Target: in-plane stress of SrAuAs (P6_3/mmc) equal to 1.73 GPa, tolerance 0.30 GPa. Variable: biaxial strain in the (10-10) plane. Method: r2SCAN. Program: the unnamed code. Runs are available only at the following settings: -3, -1.5, +1.5 and +3 %.

Run 1, at -1.5 %: -1.86 GPa.

Because more stretching needs more tensile stress, and the value obtained so far is too low, the search moves to +1.5 %. This run gives 1.65 GPa.

This is within the tolerance, and the search ends.